The task: find the biaxial strain in its plane that gives Bi3SbTe6 (single layer) an ionisation energy of 5.318 eV, within 0.006 eV. We calculate with LDA in GPAW 26.7.0. All structures are first relaxed with PBEsol. Only then do we compute the values. The runs exist for 0, +0.5, +1 and +2 %, and for no other settings.

At 0 % the calculation gives 5.255 eV.
With the first run placed at the extreme end of the range and its result too low, the search could only move in one direction. +1 % was therefore tried next, giving 5.316 eV.
We are within the tolerance now, and the search stops after two runs.